Using G0W0@LDA in ABINIT, we searched for the pressure that brings the band gap of BaSe (rock salt) to 2.72 eV, with a tolerance of 0.01 eV. Structural relaxation had already been carried out with PBEsol before these values were calculated. Our runs are restricted to 0, 0.5, 1 and 2 GPa, which means any answer must come from among these points.

The first run, at 1 GPa, gave 2.77 eV. That was higher than wanted, but one run could not show which way to go, so we probed at 0 GPa as well and found 2.83 eV. A linear estimate from the latest two points places the target at roughly 1.83 GPa, and the run at the nearest setting, 2 GPa, returned 2.72 eV. That is close enough to the target of 2.72 eV, and no further runs were needed.